**Searching among films that contain cobalt for a wanted net spin moment per atom**

The task is to find, among 14 films that contain cobalt, a crystal with a net spin moment per atom of 0.797 μB, give or take 0.070 μB. Calculations with PBE, carried out in GPAW with local orbitals, are made for one candidate after another.

Before the search begins, it helps to recall the density of states near the Fermi level of each candidate, which earlier calculations have already provided. These values are given in the following table.

| candidate | crystal structure | film | DOS within 0.2 eV of the Fermi level (states/eV per atom) |
|---|---|---|---|
| Co2Si(010) | Pnma | 3.7 Å | 1.07 |
| CoCu(100) | C2/m | 4.1 Å | 0.92 |
| CoRu2Sn(110) | Heusler | 8.8 Å | 1.64 |
| MnGaCo2(110) | Heusler | 4.0 Å | 1.26 |
| Co3Se4(001) | C2/m | 5.4 Å | 0.88 |
| FeCoB2(010) | Amm2 | 4.3 Å | 0.91 |
| Al2CoRh(110) | P4/mmm | 4.2 Å | 0.97 |
| FeCo2(0001) | P-3m1 | 6.2 Å | 1.03 |
| Co3Ag(111) | Cu3Au type | 8.5 Å | 1.01 |
| CoAg(11-20) | R-3m | 6.8 Å | 1.09 |
| Al3CoCuRu(010) | Amm2 | 6.2 Å | 0.62 |
| FeCo3(110) | P4/mmm | 5.3 Å | 1.12 |
| CoCu3(110) | Fm-3m | 6.1 Å | 0.99 |
| Co3Cu(111) | Cu3Au type | 6.1 Å | 1.00 |

Earlier results for films that contain cobalt show that those with a higher density of states near the Fermi level mostly have a larger net spin moment per atom as well. This trend guides the choice of which candidate to try next.

1. We start with FeCo3(110), for which the calculation gives 2.041 μB.
2. Because the last value is too high, the next candidate should have a lower density of states near the Fermi level. Al3CoCuRu(010), at 0.62 states/eV per atom, is chosen and yields 0.020 μB.
3. A straight line through the last two results puts the target at a density of states near the Fermi level of about 0.81 states/eV per atom. Of the candidates left, Co3Se4(001) comes nearest, at 0.88 states/eV per atom, and it gives 0.176 μB.
4. That result is too low, so a crystal with a higher density of states near the Fermi level comes next: CoAg(11-20), whose density of states near the Fermi level is 1.09 states/eV per atom. It gives 0.897 μB.
5. If the last two results are joined by a straight line, the target falls at a density of states near the Fermi level of about 1.06 states/eV per atom. The nearest candidate still available is Co2Si(010), at 1.07 states/eV per atom, with a result of 0.815 μB.

This crystal is therefore the one the search was looking for.